At what pressure does the lattice parameter c of InBN2 (R3m) come to 15.5830 Å, within 0.0060 Å? This is settled by calculations with VASP 6.6.1 using optB88-vdW. Calculations are available only at 0, 2.5, 5 and 10 GPa, so the answer has to be drawn from these settings.

A calculation at 0 GPa provides the starting value of 15.6108 Å.

The result so far was too high, and since pressure usually shortens the lattice parameters, the next run used 5 GPa, which gave 15.5497 Å.

A straight line through the last two runs reaches the target at about 2.3 GPa, and the nearest available setting, 2.5 GPa, gives 15.5791 Å.

This lies within the tolerance, and the search ended there.